Our question is at what pressure the lattice parameter a of NiSi (Pnma) reaches 5.10 Å, allowing a tolerance of 0.01 Å. To answer it, we run calculations with PBEsol in SIESTA 5.4.2. Only 0, 2.5, 5 and 10 GPa are available as settings for the runs, and any answer must be chosen from among them.

At 0 GPa, the starting point of the search, the result is 5.13 Å. Because the current value is too high, we need to push it the other way. Here a basic physical fact helps: pressure usually shortens the lattice parameters. Following it, we choose 2.5 GPa and obtain 5.10 Å. This is close enough to 5.10 Å to count as a match, so no further runs are needed. In total we made two runs.